Searching over the strain along [1-100] under uniaxial stress for a target volume per atom in Hf2TaSeS5 (P3m1)

The task is to find the strain along [1-100] under uniaxial stress at which Hf2TaSeS5 (P3m1) has a volume per atom of 21.03 Å³, within 0.02 Å³. The calculations are carried out with PBE+D3(BJ) in VASP. Calculations can only be run at the following settings: 0, +1, +2 and +3 %.

We start at +2 %, which gives 21.16 Å³. At this stage the value is too high. We know that stretching a crystal usually gives it more volume, so we move to +1 % and obtain 21.02 Å³. As this falls within the tolerance, we stop the search, having made two runs in total.